### Adjusting the pressure to reach a set lattice parameter a in In8Te6SeS (Cmm2)

The aim was to find the pressure for which In8Te6SeS (Cmm2) has a lattice parameter a of 7.00 Å, to a tolerance of 0.01 Å. Calculations were carried out with PET-MAD-S 1.6 in UPET. Runs are available at 0, 1, 2 and 3 GPa and at no other settings.

The first run was performed at 0 GPa and gave 7.14 Å. The next setting, 1 GPa, was selected on physical grounds: the value so far was too high, and pressure usually shortens the lattice parameters. This run gave 7.08 Å.

A straight line through the last two points reaches the target at about 2.3 GPa. The nearest available setting is 2 GPa, which gave 7.03 Å. The last two results, joined by a straight line, point to about 2.6 GPa. A calculation at the nearest available setting, 3 GPa, gave 7.00 Å. The result is within the tolerance, and no further runs were needed. In total the search took four runs.